The task is to find, among 15 crystals of space group P3m1, a crystal with a volume per atom of 17.4 Å³, within 0.7 Å³. Candidates are calculated one at a time with PET-MAD-S 1.6 in UPET 0.3.1.

The candidates and their known mean atomic mass are as follows.

| candidate | mean atomic mass (u) |
|---|---|
| Al3SbP2 | 44 |
| InAuSb2 | 139 |
| AlIn2SbP2 | 73 |
| AlGaBSb3 | 79 |
| Al5Ga3As8 | 59 |
| Zn2HgTe2S | 103 |
| Hg4TeSe2S | 140 |
| K3BiSbCl9 | 55 |
| Zn2Cd2HgSe5 | 95 |
| InAg2Sn | 112 |
| MgZnCd4S6 | 61 |
| CdSiBi2 | 140 |
| ScAl4InN6 | 29 |
| Si7C | 26 |
| Al3CuIrMo3 | 78 |

As a guide, earlier data on crystals of space group P3m1 show that the volume per atom is mostly larger for those whose mean atomic mass is higher.

For MgZnCd4S6, the first candidate, the volume per atom comes out as 23.9 Å³.

Since the value exceeds the target, a crystal with a lower mean atomic mass is chosen next. This is Si7C, at 26 u, which gives 17.6 Å³.

This lies inside the tolerance, which identifies this crystal as the one sought.